**Matching a target mean nearest-neighbour distance in HfNb3N4 (Imm2) by varying the biaxial strain in the (100) plane**

For HfNb3N4 (Imm2), the aim is a mean nearest-neighbour distance of 2.2445 Å within 0.0010 Å. The biaxial strain in the (100) plane is varied, and each setting is calculated with PET-OMat-S in UPET. We were able to run the calculations at 0, +1, +2 and +3 %, and at no other settings.

The first run, at +1 %, gives 2.2324 Å. Because stretching a crystal usually moves its atoms apart, a result that is too low tells us which side of the range to try next. We therefore choose +3 % and obtain 2.2448 Å.

Since this matches the target of 2.2445 Å within the tolerance, no further runs are needed. Between the runs, the interpolated setting for exactly 2.2445 Å is about +2.95 %.